Which of the crystals of space group I4/mmm has the wanted density

Which of 14 crystals of space group I4/mmm has a density of 10.042 g/cm³, within 0.500 g/cm³? To find out, the density is calculated with PBE in VASP 6.6.1 for one candidate at a time.

As a guide, the following table lists the known mean atomic mass of each candidate.

\begin{tabular}{lr}
\hline
candidate & mean atomic mass (u) \\
\hline
Ni3Pd & 70.6 \\
Sr4N2O & 56.4 \\
Ge2SnTe3 & 107.8 \\
W & 183.8 \\
Ag4AsI & 105.6 \\
Li2PtH2 & 42.2 \\
Sc2VS4Cl2 & 37.8 \\
Sr2TiO4 & 41.0 \\
BaAl4 & 49.1 \\
AlNi12Si2Ge & 53.8 \\
Ti3Al & 42.6 \\
Li2Mg & 12.7 \\
Cd3SeS2 & 80.1 \\
Ni5Au3 & 110.5 \\
\hline
\end{tabular}

We know from earlier results that, within crystals of space group I4/mmm, a higher mean atomic mass usually comes with a higher density, and we let this guide the choice.

Starting with Li2PtH2, we obtain a density of 6.991 g/cm³. This is too low, so the next candidate should have a higher mean atomic mass. We take Ni3Pd, with a mean atomic mass of 70.6 u, and obtain 9.699 g/cm³. This crystal therefore meets the target of 10.042 g/cm³ within the tolerance, and the search ends after two runs.